We want the pressure at which the lattice parameter a of CrMo3N4 (P-3m1) comes to 4.7887 Å, give or take 0.0040 Å. Calculations with PBEsol in the unnamed code should tell us. Keep in mind that the calculations can only be done at 0, 5, 10 and 15 GPa.

We start at 0 GPa and get 4.8601 Å.

So far the result is too high. We know that pressure usually shortens the lattice parameters, so that points to 10 GPa as the next setting. It gives 4.8100 Å.

From the last two runs, a linear estimate lands at about 14.3 GPa. The closest setting we can use is 15 GPa. Result: 4.7871 Å.

That is inside the tolerance, so the search stops here after three runs.